## A target effective hole mass among crystals that contain phosphorus

The task: find one of 13 crystals that contain phosphorus whose effective hole mass is 0.343 mₑ, within 0.010 mₑ. We calculate candidates one by one with PBEsol in VASP.

Here is the band gap of each candidate, as known from earlier calculations.

```json
[
  {"candidate": "Al4As3P", "structure": "R3m", "band gap (eV)": 1.266},
  {"candidate": "Al2In2AsP3", "structure": "Pm", "band gap (eV)": 0.926},
  {"candidate": "AlGa2P2N", "structure": "Imm2", "band gap (eV)": 0.352},
  {"candidate": "ScAl4Ga2InP8", "structure": "Pm", "band gap (eV)": 1.022},
  {"candidate": "Al3InP4", "structure": "P-4m2", "band gap (eV)": 1.432},
  {"candidate": "MgSiP2", "structure": "I-42d", "band gap (eV)": 1.146},
  {"candidate": "B8P3N5", "structure": "Cm", "band gap (eV)": 0.978},
  {"candidate": "Al3In4As4P3", "structure": "R3m", "band gap (eV)": 0.438},
  {"candidate": "CaAlPO", "structure": "P6_3mc", "band gap (eV)": 2.242},
  {"candidate": "AlB5As2P4", "structure": "Cm", "band gap (eV)": 0.600},
  {"candidate": "MgP2O6", "structure": "P4_2/mnm", "band gap (eV)": 2.590},
  {"candidate": "AlGa4As3P2", "structure": "R3m", "band gap (eV)": 0.873},
  {"candidate": "Al6GaInAs2P6", "structure": "Cm", "band gap (eV)": 1.291}
]
```

Among crystals that contain phosphorus, a larger band gap mostly goes with a larger effective hole mass, as earlier results show. This guides our next pick.

Al3In4As4P3 goes first. It gives 0.147 mₑ.

This is too low. So we pick a crystal with a larger band gap: AlGa4As3P2, with 0.873 eV. It gives 0.158 mₑ.

We need a higher value, so we move to a larger band gap. MgSiP2 has 1.146 eV and gives 0.338 mₑ.

That matches the target of 0.343 mₑ, and we stop here after three runs.